The question for this part of the work was which of 11 crystals that contain carbon reaches an elastic constant C33 of 150 GPa, within 20 GPa. We answered it with PET-MAD-S 1.6 calculations in UPET, one candidate after another.

For each of the candidates, the formation energy is available from previous calculations, as shown below.

| candidate | structure | formation energy (eV/atom) |
|---|---|---|
| NbVCN | P3m1 | −0.8900 |
| TiTa2NbC4 | R3m | −0.8256 |
| Ti3Al2WC2 | P3m1 | −0.6712 |
| Na2Mg2CS | P4mm | −0.3825 |
| Nb6CN2 | P312 | −0.9148 |
| HfNbC2 | P-6m2 | −0.7887 |
| NbSi3Ge2C2 | P3m1 | 0.3011 |
| HfNbCN | P3m1 | −1.2535 |
| PbC5 | P3m1 | 1.4220 |
| Ba2Na2CS | P-6m2 | −0.2914 |
| GeSn2C | P3m1 | 0.6230 |

The selection was guided by the trend seen earlier for crystals that contain carbon, in which a higher formation energy mostly comes with a lower elastic constant C33.

For NbVCN, the first candidate, the elastic constant C33 turned out to be 625 GPa.

This is too high, so we turned next to a crystal with a higher formation energy, namely PbC5, whose formation energy is 1.4220 eV/atom. It gave 160 GPa.

The target of 150 GPa is therefore met by PbC5, with a value of 160 GPa, and two runs were needed to find it.